Here we search 10 single layers for an ionisation energy of 6.45 eV, allowing 0.10 eV either way. Every calculation is a PBE+U run in VASP 6.6.1, made for one candidate before moving on. It should be borne in mind that the atomic positions and cell shapes come from a prior relaxation with PBEsol. We begin with the band gap of each candidate, known from previous calculations and set out below.

```
candidate  band gap (eV)
ZnCdF4               4.4
MoS3                 0.6
MoO3                 1.9
ZrMo2O8              3.5
CuBrCl               1.0
FeBrCl               2.4
ZnCdBr4              3.5
ZnCdCl4              4.3
CoBrCl               2.6
ZnCdI4               2.3
```

Previous results for single layers suggest that a larger band gap generally accompanies a higher ionisation energy. The choice of candidate is guided by this. The search opens with ZnCdI4, which gives 6.11 eV. To bring the value up, we move to CoBrCl, whose band gap of 2.6 eV is larger. Its result is 6.48 eV. The answer is CoBrCl, which gives 6.48 eV. This took two runs.